The aim was to find, among 8 crystals that contain beryllium, a crystal with a minimum direct gap of 3.54 eV within 0.07 eV. Calculations used r2SCANh in the unnamed plane-wave code, one candidate after another. We took the structures from earlier relaxations with PBEsol. The table gives the mean atomic mass, known beforehand for all candidates.

| candidate | structure | mean atomic mass (u) |
|---|---|---|
| MgBe3SeS3 | R3m | 28 |
| ZnBe3SeS3 | R3m | 33 |
| Be3CdSeS3 | R3m | 39 |
| Be4CdSe4S | Imm2 | 50 |
| Be4SnSe4S | Imm2 | 50 |
| MgBe4Se4S | Imm2 | 41 |
| Be4PbSe4S | Imm2 | 59 |
| Be4HgSe4S | Imm2 | 58 |

For crystals that contain beryllium, earlier results show that the minimum direct gap is mostly smaller where the mean atomic mass is higher. The search made use of this.

Be3CdSeS3 was calculated first. It gives 2.00 eV. The value is too low. The next candidate, MgBe3SeS3, has a lower mean atomic mass of 28 u and gives 3.52 eV. It is therefore the crystal we were looking for. The search took two runs.